Finding the biaxial strain in the (001) plane that gives YInN2 (P4/nmm) a target band gap

The aim is to find the biaxial strain in the (001) plane at which YInN2 (P4/nmm) has a band gap of 0.62 eV (tolerance 0.01 eV). Calculations were run with LDA in CP2K 2026.2. All structures were relaxed with PBE in an earlier step, and were not relaxed again for these calculations. The available settings are limited to -0.75, 0, +0.75 and +1.5 %.

Run 1 is at 0 % and gives 0.58 eV. As the result falls short of the target and one run cannot indicate the way to go, a further calculation is done at −0.75 %, with a result of 0.62 eV. That lies close enough to 0.62 eV, and the search stops after two runs.